For Co2Ir (CdI2 type), the question is which biaxial strain in the (0001) plane gives a density of 13.912 g/cm³, within 0.030 g/cm³. Calculations with PBEsol, run in GPAW, are used to answer it. Keep in mind that runs exist only for -1, 0, +1 and +2 %, so the answer must be one of these settings.

The first run, at 0 %, gives 14.327 g/cm³. Because stretching a crystal usually lowers its density, a result that is too high tells us which side to search on. The next run uses +2 % and gives 13.922 g/cm³. This is close enough to 13.912 g/cm³ to stop, after two runs in total.